The biaxial strain in the (001) plane required for a set density in HfSnTe4 (I-4)

Which biaxial strain in the (001) plane gives HfSnTe4 (I-4) a density of 5.320 g/cm³, to within 0.005 g/cm³? Calculations with CHGNet 0.3.0 in the chgnet package are used to find out. Consider only -1.2, 0, +1.2 and +2.4 %, since runs at any other setting are not possible here.

We begin at 0 % and obtain 5.366 g/cm³.

With the value too high, the next setting is chosen on the side indicated by the fact that stretching a crystal usually lowers its density. This is +2.4 %, and the result is 5.318 g/cm³. Since this agrees with the target 5.320 g/cm³ within the tolerance, the search stops here.